## Among films with (11-20) faces, one crystal with the wanted surface energy

Calculations with PBEsol in VASP 6.6.1 are made for one candidate after another, to find which of 11 films with (11-20) faces has a surface energy of 0.424 J/m² within 0.050 J/m².

Earlier calculations give the mean nearest-neighbour distance of each candidate, listed below.

| candidate | crystal structure | film | mean nearest-neighbour distance (Å) |
|---|---|---|---|
| NaBeAs(11-20) | P6_3/mmc | 5.7 Å | 2.3559 |
| MgBi(11-20) | WC type | 3.6 Å | 2.9134 |
| MgO2(11-20) | R-3m | 4.8 Å | 1.6495 |
| NiPt(11-20) | R-3m | 5.4 Å | 2.4933 |
| GeSn2Te2Se(11-20) | P3m1 | 4.3 Å | 2.7481 |
| YCoO3(11-20) | R-3c | 8.0 Å | 1.9369 |
| ScAlO3(11-20) | R3c | 10.1 Å | 1.8979 |
| CdAu(11-20) | R-3m | 9.0 Å | 2.7880 |
| ScInN2(11-20) | P3m1 | 7.1 Å | 2.0553 |
| In2SbP(11-20) | R3m | 4.4 Å | 2.5697 |
| CrAgTeSe(11-20) | R3m | 8.6 Å | 2.4654 |

The choice is guided by earlier results for films with (11-20) faces: in these, a larger mean nearest-neighbour distance mostly accompanies a lower surface energy. The search begins with NaBeAs(11-20). Its surface energy is calculated as 0.954 J/m². Since the result is too high, GeSn2Te2Se(11-20) is chosen next for its larger mean nearest-neighbour distance of 2.7481 Å. The result is 0.267 J/m². From a straight line through the last two points, a mean nearest-neighbour distance of about 2.6585 Å is expected to meet the target. In2SbP(11-20) comes closest at 2.5697 Å and gives 0.396 J/m². This matches the target of 0.424 J/m² within the tolerance, so the search is complete.